At what pressure does the mean nearest-neighbour distance of AlGa2P3 (Cm) equal 2.3602 Å to within 0.0020 Å? This is determined by WC calculations in SIESTA. Calculations are available only at the following settings: 0, 1, 2, 3 and 4 GPa.

A first calculation at 0 GPa returns 2.3696 Å. The current result is too high, and pressure usually brings the atoms closer together. The search therefore moves to 2 GPa. Result: 2.3516 Å. From the last two runs a linear estimate gives about 1.0 GPa, so the next run is at 1 GPa, the nearest setting to it. It returns 2.3605 Å. The tolerance is met, and no further runs are needed. The search took three runs.